For BaEuHfTiO6 (F-43m), we search for the biaxial strain in the (001) plane that gives a density of 7.745 g/cm³ within 0.020 g/cm³, using PBE in VASP. For this question, the data set offers runs at -3, -2, -1 and 0 % and nowhere else.

We start at -3 % and obtain 7.864 g/cm³. Because the value is too high and stretching a crystal usually lowers its density, the search chooses -1 % next. That run returns 7.652 g/cm³. From a linear estimate through the last two points, the target lies near -1.9 %. We take -2 %, the nearest setting, and get 7.758 g/cm³. This value falls within the tolerance of the target, so the search ends here after three runs.